Which of 14 crystals of space group R-3m has a density of 4.236 g/cm³, within 0.200 g/cm³? The density is calculated with PBE in VASP 6.6.1, one candidate at a time.

Known mean atomic mass for all candidates:

```
candidate,mean atomic mass (u)
Sc2SbP3,51
Sc4Al,41
AgSi,68
Al2Cl2F,29
TaNiN2,67
K3NaTe2,66
NbAl2N3,31
ScSb2N3,55
Si3Br,41
HfB3N,45
CuSbSe4,84
InH2F3,29
Al4Ru3,59
Nb3As2,86
```

Past results for crystals of space group R-3m: where the mean atomic mass is higher, the density is mostly higher too. Choosing candidates on that basis.

Run 1: CuSbSe4, with a density of 6.057 g/cm³. That is above the target. Moved to a lower mean atomic mass with AgSi, at 68 u. Result: 6.771 g/cm³. AgSi breaks the rule of thumb, moving away from the target. So the mean atomic mass does not settle the matter by itself. Carrying on. Result above target. Next candidate Sc2SbP3, whose mean atomic mass of 51 u is lower. It gives 4.159 g/cm³. Match found: this is the crystal that was looked for. Search closed.